**Selecting a crystal by its work function from among films that contain vanadium**

We search 13 films that contain vanadium for one whose work function equals 3.955 eV within 0.040 eV. Each candidate requires a calculation with PBEsol, carried out in VASP 6.6.1.

The mean nearest-neighbour distance of each candidate is known from earlier calculations and is listed in the following table.

| candidate | crystal structure | film | mean nearest-neighbour distance (Å) |
|---|---|---|---|
| V2AlIr(110) | – | 8 Å, Al at the surface | 2.566 |
| ZrVC2(11-20) | R-3m | 4.7 Å | 2.066 |
| Ta3V2N5(10-10) | – | 8 Å, V at the surface | 2.029 |
| VSb2(101) | I4/mcm | 4.2 Å | 2.526 |
| V2AlC(11-20) | P6_3/mmc | 4.3 Å | 2.106 |
| VBeOs4Si2(110) | – | 8 Å, V at the surface | 2.458 |
| NbVN2(11-20) | P-6m2 | 8.6 Å | 2.010 |
| VWSi3Ge(010) | Amm2 | 4.5 Å | 2.485 |
| VPt2(001) | Immm | 12.6 Å | 2.667 |
| VAu4(110) | I4/m | 9.1 Å | 2.744 |
| Ti2VC2N(110) | I4mm | 4.2 Å | 2.022 |
| VW2CN2(010) | Amm2 | 7.1 Å | 2.066 |
| V2CO(11-20) | R-3m | 5.9 Å | 1.956 |

The choice is guided by earlier results for films that contain vanadium, which show that those with a larger mean nearest-neighbour distance mostly have a larger work function.

The search opens with NbVN2(11-20). Its work function is 4.005 eV.

The result exceeds the target. The next candidate therefore has a smaller mean nearest-neighbour distance: V2CO(11-20) (1.956 Å), which gives 3.931 eV.

With this value the target of 3.955 eV is met within the tolerance, and this crystal is taken as the one sought.